## Tuning the volume per atom of Sc3Ga2N5 (I4/mmm) by share of Ga replaced by Al

Calculations with PET-OMAD-S in UPET were used to determine at which share of Ga replaced by Al the volume per atom of Sc3Ga2N5 (I4/mmm) came to 10.254 Å³, within 0.020 Å³. Runs were possible at 0, 25, 50, 75 and 100 % and at no intermediate or further settings.

The first run, at 100 %, gave 10.162 Å³.
Since the first run was at the limit of the range and gave too low a value, every remaining candidate lay on one side of it. The following run used 50 % and returned 10.366 Å³.
Drawing a straight line through the last two results placed the target near 77 %. The closest setting available was 75 %, and it gave 10.267 Å³.
This met the target within the tolerance, which concluded the search.

The runs were recorded as follows, listed in the order of execution.

```
share replaced (%),volume per atom (Å³)
100,10.162
50,10.366
75,10.267
```